# Finding the share of Al replaced by Pb at which Al4As3P (Pmm2) reaches a target lattice parameter c

The goal is a lattice parameter c of 5.6243 Å for Al4As3P (Pmm2), within 0.0100 Å, by adjusting the share of Al replaced by Pb. The runs below were done with r2SCAN in GPAW. Runs can be set up at 0, 6.25, 12.5 and 25 %, but not at any setting other than these.

Starting at 6.25 %, the calculation gives 5.6764 Å. Since the result is too high and a single run cannot tell the direction, I checked 0 % as well. The result there is 5.6254 Å. That is within tolerance of the target, so the search stops here.